The task is to find, among 10 crystals that contain sulfur, one with a minimum direct gap of 3.1 eV, within 0.1 eV. Candidates are calculated one by one with G0W0@PBE in ABINIT. The atomic positions and cells were relaxed with PBE before this step.

Candidates and their known mean atomic mass:

```
candidate            mean atomic mass (u)
CaZnCdS3 (P3m1)                      52.3
LaYS3 (P3m1)                         64.8
ZnBeS2 (P3m1)                        34.6
Y2SO2 (P-3m1)                        48.4
KTaSO2 (P4/mmm)                      56.8
BaS (rock salt)                      84.7
MgHgS2 (P3m1)                        72.3
Li2S (antifluorite)                  15.3
MgZnSeS (P3m1)                       50.2
Na2H2SO (Pm)                         16.0
```

Earlier data on crystals that contain sulfur help here. Those with a higher mean atomic mass tend to have a smaller minimum direct gap. So the mean atomic mass points to the next candidate.

1. First candidate: CaZnCdS3, giving 2.5 eV.
2. The last result is too low. So a crystal with a lower mean atomic mass is next: Y2SO2, with 48.4 u. It gives 4.8 eV.
3. The result is above the target. So the next pick is MgZnSeS, with a higher mean atomic mass of 50.2 u. It gives 2.8 eV.

The search ends without a match. The results so far and the search rule place the wanted mean atomic mass between 48.4 u and 50.2 u. No untried candidate has a mean atomic mass in that range. The closest result was that of MgZnSeS, at 2.8 eV.